**A search of crystals that contain calcium for a specified band gap**

From 10 crystals that contain calcium, a crystal is to be identified whose band gap is 1.1 eV, within 0.1 eV. The band gap is obtained one candidate at a time from LDA calculations in FLEUR MaX-R8.1. The structures entering these calculations were taken from an earlier relaxation with PBEsol. The candidates are listed below together with their known mean atomic mass.

<table>
<tr><th>candidate</th><th>mean atomic mass (u)</th></tr>
<tr><td>CaNi2Si2 (I4/mmm)</td><td>42.73</td></tr>
<tr><td>Ca2ZrHfO6 (Fm-3m)</td><td>44.59</td></tr>
<tr><td>Ca4Sb2Se (P-6m2)</td><td>68.97</td></tr>
<tr><td>CaGaSnH (P3m1)</td><td>57.38</td></tr>
<tr><td>CaZn2Ag (Heusler)</td><td>69.68</td></tr>
<tr><td>CaCl2 (fluorite)</td><td>36.99</td></tr>
<tr><td>CaPb2SbP (P3m1)</td><td>121.44</td></tr>
<tr><td>CaMg2As2 (P-3m1)</td><td>47.71</td></tr>
<tr><td>CaBe2As2 (P-3m1)</td><td>41.59</td></tr>
<tr><td>BaCa2Ti3O9 (Cmmm)</td><td>33.67</td></tr>
</table>

The choice is guided by earlier results for crystals that contain calcium: where the mean atomic mass is higher, the band gap mostly takes a smaller value. The first crystal calculated is BaCa2Ti3O9, with a result of 1.8 eV. As the value exceeds the target, the next candidate should have a higher mean atomic mass. This is Ca2ZrHfO6, at 44.59 u, which gives 3.4 eV. Against the rule of thumb, the result for Ca2ZrHfO6 lies further from the target. Evidently the mean atomic mass does not account for everything, and the search goes on. To lower the result, the search moves to a higher mean atomic mass: CaZn2Ag, with 69.68 u, gives 0.0 eV. The last two results suggest, by a linear estimate, a mean atomic mass of about 61.56 u. CaGaSnH is closest among those left, at 57.38 u. It yields 0.2 eV. Since the value is too low, a candidate with a lower mean atomic mass is chosen, namely CaMg2As2 (47.71 u). The calculation gives 1.1 eV. This lies within the tolerance, and the crystal is accordingly the one sought.